For KLiSe (P4/nmm), the pressure is varied until the density comes to 3.300 g/cm³ within 0.020 g/cm³. Method: PBEsol, program: GPAW. Only the settings 0, 1.5, 3 and 4.5 GPa are available for calculation.

Run 1, at 0 GPa: 2.907 g/cm³. The value so far is too low. Since pressure raises the density, the next setting was taken on the side this indicates: 3 GPa, which gave 3.186 g/cm³.

By a straight line through the two latest results, the target lies at about 4.2 GPa. The run at 4.5 GPa, nearest to it, gives 3.301 g/cm³. The result lies within the tolerance of the target, so the search was ended after three runs.

The table below lists each run described above, in the sequence in which it was made.

| pressure (GPa) | density (g/cm³) |
|---|---|
| 0 | 2.907 |
| 3 | 3.186 |
| 4.5 | 3.301 |